Finding a target minimum direct gap in crystals of space group I-42m

Goal: among 10 crystals of space group I-42m, find one whose minimum direct gap is 3.301 eV within 0.100 eV. Calculations use PBE in SIESTA 5.4.2, one crystal at a time. For each candidate, the formation energy is known from earlier calculations:

| candidate | formation energy (eV/atom) |
|---|---|
| BaSrZr2O6 | -3.48 |
| Zr3HfS8 | -1.45 |
| ZnAg2SnS4 | -0.36 |
| ZnAg2GeS4 | -0.34 |
| GeSn3O8 | -1.49 |
| Zr3HfO8 | -3.48 |
| ZnIn2Se4 | -0.62 |
| LaYAl2O6 | -3.34 |
| BaZr2PbO6 | -3.05 |
| ZnAg2SiS4 | -0.46 |

Earlier results show a trend for crystals of space group I-42m. A higher formation energy usually comes with a smaller minimum direct gap. We choose candidates with this in mind. For BaSrZr2O6, the first candidate, the minimum direct gap is 3.415 eV. The value is above the target. We move to a higher formation energy and try LaYAl2O6 (-3.34 eV/atom), which gives 3.631 eV. LaYAl2O6 does not follow the rule of thumb and lands further off. The formation energy is not the whole story. We go on. Since the result is too high, the next candidate has a higher formation energy: BaZr2PbO6, at -3.05 eV/atom, giving 3.327 eV. This is the crystal we wanted. We stop here.